From 9 crystals of space group Imma, a crystal is to be identified whose formation energy is -1.8787 eV/atom, within 0.0600 eV/atom. The formation energy is obtained one candidate at a time from PBEsol calculations in GPAW 26.7.0.

Earlier calculations provide the mean nearest-neighbour distance for every candidate, as shown below.

| candidate | mean nearest-neighbour distance (Å) |
|---|---|
| TiSnTe4 | 2.791 |
| SnSeS | 2.621 |
| MgZnSnO4 | 2.006 |
| TiSnSe4 | 2.584 |
| AlGaSe3 | 2.445 |
| TiSnS4 | 2.455 |
| SrZrO3 | 2.166 |
| ZnCdGeO4 | 1.966 |
| YScIn2N4 | 2.308 |

The choice is guided by earlier results for crystals of space group Imma: where the mean nearest-neighbour distance is larger, the formation energy is mostly higher as well. For TiSnSe4, the first candidate, the calculation gives -0.6864 eV/atom. The value is too high. Taking YScIn2N4 next, whose mean nearest-neighbour distance is 2.308 Å and thus smaller, gives -0.8569 eV/atom. To lower the result, the search moves to a smaller mean nearest-neighbour distance: MgZnSnO4, with 2.006 Å, gives -1.8985 eV/atom. The result matches the target of -1.8787 eV/atom within the tolerance, so this crystal is the one looked for, found after three runs.